Search among crystals of space group Cm for a target minimum direct gap

Which of 9 crystals of space group Cm has a minimum direct gap of 0.9 eV, within 0.1 eV? I calculated the minimum direct gap with PBEsol in VASP 6.6.1, one candidate at a time. Earlier calculations give the volume per atom of all candidates, as listed below.

```
candidate     volume per atom (Å³)
YScAl4N6                    11.949
Al2Ga2InN5                  11.710
Al2InSb2As                  28.622
Al5GaAs2P4                  21.196
Ga5As3P2                    21.588
Al4Ga2Sb3As3                25.812
Si2GeSn3N8                  11.011
Sc2In2BN5                   12.033
Si7Ge9                      21.439
```

I relied on a trend seen in earlier results for crystals of space group Cm: where the volume per atom is larger, the minimum direct gap mostly falls.

I started with Al2InSb2As, which gives 0.5 eV. That is too low, so I turned next to a crystal with a smaller volume per atom: Al4Ga2Sb3As3, whose volume per atom is 25.812 Å³. It gives 0.3 eV. The result for Al4Ga2Sb3As3 moved away from the target, against the rule of thumb, so the volume per atom is not all that counts. I continue the search. Since the result is too low, the next candidate has a smaller volume per atom. I chose Al5GaAs2P4 (21.196 Å³), which gives 1.5 eV. A straight line through the last two results puts the target at a volume per atom of about 23.504 Å³. Of the remaining candidates, Ga5As3P2 comes closest (21.588 Å³), and it gives 0.9 eV. This crystal meets the target of 0.9 eV, and I ended the search here.